### Screening crystals that contain bismuth by formation energy

The task: among 13 crystals that contain bismuth, find one with a formation energy of -1.007 eV/atom, within 0.080 eV/atom. Each candidate is calculated in turn with SevenNet-0 in SevenNet.

Each candidate has a known volume per atom. These values come from earlier calculations and are listed below.

| candidate | volume per atom (Å³) |
|---|---|
| AlBiAsP (P3m1) | 27.7 |
| Bi4PClO4 (C2/m) | 18.6 |
| Pd3Bi2S2 (C2/m) | 21.5 |
| AlBiO3 (I4/mcm) | 11.0 |
| GaBiO3 (R-3c) | 12.0 |
| Sr2NbBiO6 (P4/mmm) | 15.6 |
| KBa4Bi3O (I4/mcm) | 39.9 |
| AlBi3O6 (Imm2) | 14.8 |
| NbPb2BiO6 (P4/mmm) | 15.8 |
| InBiOF5 (C2/m) | 15.5 |
| Zn2Bi (P6/mmm) | 22.4 |
| GaIn2BiO6 (R3) | 13.3 |
| In6BiSbAs2P2 (C2) | 31.1 |

For crystals that contain bismuth, earlier results help. When the volume per atom is larger, the formation energy is mostly higher as well. The choice follows this trend.

For GaIn2BiO6, the first candidate, the calculation gives -1.516 eV/atom. The value is below the target. Next is Bi4PClO4, with a larger volume per atom of 18.6 Å³. It gives -0.957 eV/atom. The result matches -1.007 eV/atom within the tolerance. The search among the crystals stops here.